Si3C (P3m1): mean nearest-neighbour distance against thickness of a film with (11-20) faces

At which thickness of a film with (11-20) faces does the mean nearest-neighbour distance of Si3C (P3m1) reach 1.9923 Å, within 0.0010 Å? Calculations with PBEsol in GPAW answer this. Runs are possible only at 5, 6.7, 8.4 and 10.1 Å.

Start at 5 Å. The result is 1.9736 Å.

Run one used an end setting and came out too low. That leaves settings on one side only. Next is 8.4 Å, which gives 1.9917 Å. This meets the target 1.9923 Å. No further runs are needed.